# Searching crystals of two elements for a crystal with the minimum direct gap I need

Here 12 crystals of two elements are screened for a minimum direct gap of 2.5 eV, with a tolerance of 0.3 eV, by calculating one candidate after the other with r2SCAN in Quantum ESPRESSO. Before these calculations, all structures had been relaxed with PBE.

For all candidates the mean atomic mass is known in advance, as shown in the following table.

| candidate | mean atomic mass (u) |
|---|---|
| AgCl (rock salt) | 71.7 |
| SiO2 (rutile) | 20.0 |
| NaF (rock salt) | 21.0 |
| TiO2 (P4_2/mnm) | 26.6 |
| MgF2 (rutile) | 20.8 |
| HfO2 (P4_2/mnm) | 70.2 |
| ZnO (zinc blende) | 40.7 |
| BeF2 (P3_121) | 15.7 |
| AuBr (I4_1/amd) | 138.4 |
| FeSi (P2_13) | 42.0 |
| ZrO2 (P4_2/mnm) | 41.1 |
| ScN (P6_3/mmc) | 29.5 |

Earlier results for crystals of two elements show that those with a higher mean atomic mass mostly have a smaller minimum direct gap, which helps guide the choice of the next candidate.

First up is FeSi, with a result of 0.2 eV. That is too low, so the next candidate should have a mean atomic mass that is lower: BeF2, with 15.7 u. It gives 9.3 eV. Drawing a straight line through the two most recent results suggests a mean atomic mass near 35.4 u, so the next candidate is ZnO, with 40.7 u, which yields 1.1 eV. The result is too low, so a crystal whose mean atomic mass is lower comes next. That is NaF (21.0 u), which gives 7.0 eV. The result is too high, so a crystal whose mean atomic mass is higher comes next. That is ScN (29.5 u), which gives 1.6 eV. From a straight line through the last two points, the target should lie at a mean atomic mass of around 28.1 u. TiO2, at 26.6 u, is the closest of those left and gives 2.3 eV. This crystal fits the requirement, so no further candidates need to be checked.